### Ga2CdTe4 (I-4): reaching a target transverse strain by varying the strain along [001] under uniaxial stress

For Ga2CdTe4 (I-4), we look for the strain along [001] under uniaxial stress that brings the transverse strain to 0.6 %, allowing a tolerance of 0.1 %. Each run is a PBE calculation in Quantum ESPRESSO. Keep in mind that runs are possible at -1.5, -0.75, +0.75 and +1.5 % and at no other settings.

A first run at -0.75 % gives a value of 0.3 %.

We know that a crystal that is stretched in one direction usually shrinks across it. With the current value too low, this points to -1.5 % as the next setting, and the run there gives 0.6 %. The result is within the tolerance of the target value, so no further runs are needed. In total the search took two runs.